## Minimum direct gap of GeBi3SbTe7 (P3m1) as a function of biaxial strain in the (0001) plane

At which biaxial strain in the (0001) plane does GeBi3SbTe7 (P3m1) attain a minimum direct gap of 0.23 eV, to within 0.02 eV? This was determined from PBE calculations performed with GPAW 26.7.0. All structures used here were relaxed beforehand with rev-vdW-DF2. Calculations are available only at the following settings: -3, -1.5, 0, +1.5 and +3 %.

The first run, at 0 %, gives 0.38 eV. The result is too high. Because one run does not reveal the trend, a further calculation at -3 % was carried out, giving 0.54 eV.

A straight line through the last two runs reaches the target at about +2.8 %. The nearest available setting, +3 %, gives 0.24 eV. This agrees with the target of 0.23 eV within the tolerance, and the search ends after three runs.